A target band gap among crystals of space group R3m

The search covers 9 crystals of space group R3m. For each candidate, VASP calculates the band gap with LAK. The target is 0.8 eV, with a tolerance of 0.1 eV. The calculations start from structures that had already been relaxed with PBEsol.

For all candidates, the mean atomic mass is known in advance. It is listed in the following table.

```
candidate   mean atomic mass (u)
CdHg4S5                      108
InBSb2                        92
ZnRuAs2                       79
Al2In5Sb7                    106
ScAlIn2N4                     45
Ga3InP4                       56
BaCaI2F2                      78
Al5SbAs2P2                    47
InGaZnO4                      45
```

Among crystals of space group R3m, a higher mean atomic mass mostly goes with a smaller band gap. The search uses this to choose the next candidate. The first calculation is for BaCaI2F2. The band gap is 3.8 eV. Since the value is too high, the next crystal needs a higher mean atomic mass. CdHg4S5 has a mean atomic mass of 108 u. Its calculated value is 0.4 eV. From the two latest results, a linear estimate puts the target at a mean atomic mass of 104 u. The next candidate is Al2In5Sb7, whose mean atomic mass is 106 u. The calculation gives 0.7 eV. Its result matches the target of 0.8 eV within the tolerance. This crystal is the one sought.